Problem: find the share of Te replaced by Se at which the lattice parameter a of Ag2As2Te3S3 (Cm) reaches 11.5957 Å within 0.0300 Å. The lattice parameter a is calculated with PBEsol in GPAW. Calculations are available only at the following settings: 0, 33.3, 66.7 and 100 %.

At 33.3 % the calculation yields 11.2183 Å. The value falls short of the target, and the direction of the dependence is not yet known. A second run at 0 % gives 11.5900 Å. The result lies within the tolerance, so the search ends here.